The aim of this experiment is to find the pressure at which BaTiCuO4 (I4mm) has a lattice parameter c of 12.97 Å, with a tolerance of 0.01 Å. The runs use MACE-MPA-0 in MACE. The possible settings for a run are limited to 0, 2, 4, 6 and 8 GPa, so the answer has to be found among these values.

At 0 GPa, the starting point, the calculation gives 13.00 Å. The value so far is too high. Since pressure usually shortens the lattice parameters, the next run moves to 4 GPa, which gives 12.86 Å.

The target lies between the results at 0 GPa and 4 GPa, so the next run is at 2 GPa, between the two. It gives 12.93 Å. No available setting meets the target. The neighbouring settings 0 GPa and 2 GPa give results on either side of 12.97 Å, yet both fall outside the tolerance. Of the two, 0 GPa comes closest at 13.00 Å, and linear interpolation places the target at about 0.9 GPa.